Matching a target formation energy across crystals of space group Pmmm

This page follows a search among 13 crystals of space group Pmmm for a formation energy of 0.14 eV/atom, within 0.03 eV/atom. Each candidate gets its own PBEsol calculation in GPAW.

The following table gives the mean atomic mass, known in advance, for each candidate.

| candidate | mean atomic mass (u) |
|---|---|
| Al4CoNi2Cu | 43 |
| Ti2ZnSi | 47 |
| NbWMo2Ge8 | 87 |
| Zn4CoCu2Au | 81 |
| FePdPt2 | 138 |
| CoAgPtRu | 116 |
| YVB4 | 31 |
| CoPdPtRu | 115 |
| InNiCuAg | 86 |
| NbCoNiIr | 101 |
| AlCoRh | 63 |
| Na6SiTe | 37 |
| Al3CuPtRu | 73 |

We choose candidates using a trend from earlier results for crystals of space group Pmmm: where the mean atomic mass is higher, the formation energy is mostly higher.

First comes Ti2ZnSi, with a result of -0.46 eV/atom. Since the value is too low, we try CoAgPtRu, which has a higher mean atomic mass (116 u). It gives 0.41 eV/atom. Fitting a straight line to the last two results gives about 95 u for the mean atomic mass. The closest candidate left is NbCoNiIr (101 u), which yields -0.38 eV/atom. From the last two points, a straight line gave about 111 u for the mean atomic mass at the target. CoPdPtRu, with 115 u, was nearest among those left and gave 0.16 eV/atom. This crystal matches the target of 0.14 eV/atom, and the search ends.